## The defect formation energy of boron vacancies and the search for a prescribed value

Among 9 boron vacancies, a crystal is sought whose defect formation energy is 10.3 eV, to within 0.3 eV. For this purpose the defect formation energy is calculated candidate by candidate with PET-OMat-S+D3(BJ) using UPET 0.3.1.

For each candidate, the maximum shift of a host atom has already been calculated. The values are given below.

| candidate | crystal structure | defect | max. shift of a host atom (Å) |
|---|---|---|---|
| BP | I-4m2 | B vacancy, +1.6% biaxial strain in the (001) plane, cell of 31 atoms | 0.05 |
| SrB6 | Pm-3m | B vacancy, cell of 55 atoms | 0.05 |
| BAs | zinc blende | B vacancy, cell of 53 atoms | 0.06 |
| RbBe2BO3F2 | R32 | B vacancy, cell of 35 atoms | 0.10 |
| Al3GaB2N6 | Cm | B vacancy (site 2 of 2), cell of 35 atoms | 0.44 |
| Al2GaB3N6 | Cm | B vacancy (site 3 of 3), cell of 35 atoms | 0.63 |
| AlBPN | P-6m2 | B vacancy, cell of 35 atoms | 0.18 |
| BSbO4 | I-4 | B vacancy, cell of 23 atoms | 0.67 |
| Al3BN4 | Cmc2_1 | B vacancy, cell of 31 atoms | 0.34 |

For boron vacancies, a larger maximum shift of a host atom has mostly been found to go with a higher defect formation energy in earlier results, and the choice of the next candidate is guided accordingly. A value of 8.0 eV results for the B vacancy in Al3BN4, the first candidate. A crystal with a larger maximum shift of a host atom is needed because the last value is too low. The choice falls on the B vacancy in Al3GaB2N6 (maximum shift of a host atom 0.44 Å), which gives 7.1 eV. The calculation for the B vacancy in Al3GaB2N6 leads away from the target, contrary to the rule of thumb. Other factors besides the maximum shift of a host atom must be involved, and the search is resumed. A crystal with a larger maximum shift of a host atom is needed because the last value is too low. The choice falls on the B vacancy in BSbO4 (maximum shift of a host atom 0.67 Å), which gives 10.3 eV. The target of 10.3 eV is met within the tolerance, and the search among the crystals ends here.